Using SIESTA 5.4.2 and PBE, we sought the biaxial strain in the (0001) plane at which the mean nearest-neighbour distance of ZnS (P6_3mc) comes to 2.3623 Å, with a tolerance of 0.0009 Å. We can run at -1.5, 0, +1.5 and +3 % and at no other setting.

First result: 2.3521 Å, at 0 %.
So far the result is too low, and stretching a crystal usually moves its atoms apart. The search therefore moves to +1.5 %, with 2.3603 Å.
Continuing in the same direction to +3 % gives 2.3647 Å, since the last step was not enough.
No setting meets the target. +1.5 % and +3 % are neighbouring settings whose results bracket 2.3623 Å, but neither is within tolerance. The closest is +1.5 %, with 2.3603 Å, and a straight line between the two reaches the target at about +2.2 %.